For Si2GeSn (Pmm2), the share of Si replaced by Pb is adjusted until the mean nearest-neighbour distance comes to 2.7663 Å, within 0.0200 Å. The mean nearest-neighbour distance is calculated with PET-OMAD-S in UPET 0.3.1. Runs are available only at 0, 25, 50, 75 and 100 %.

Run one is at 25 % and gives 2.4827 Å. This is below the target. A second run at 50 % is needed to see the trend. It gives 2.6412 Å. A straight line through the last two runs reaches the target at about 70 %. The nearest available setting is 75 %. It gives 2.6804 Å. The direction was right, and the step was too small. At 100 %, further on, the result is 2.7630 Å. The search finished after four runs. The last result is within the tolerance.